## Al5Ni3CuRu (P4mm): adjusting shear strain between [100] and [001] to obtain a required mean nearest-neighbour distance

This brief records a search for the shear strain between [100] and [001] that brings the mean nearest-neighbour distance of Al5Ni3CuRu (P4mm) to 2.5174 Å, to within 0.0010 Å, using MACE-MPA-0 as implemented in MACE 0.3.16. The runs were restricted to 0, +1.2, +2.4 and +3.6 %, and no other settings can be evaluated.

At 0 %, the initial calculation yields 2.5274 Å. An extreme setting was used for the first run, and the resulting value exceeded the target. The remaining settings all lie on one side of it. Of these, +1.2 % came next and gave 2.5179 Å. The value is sufficiently close to the target of 2.5174 Å, and the search is complete after two runs.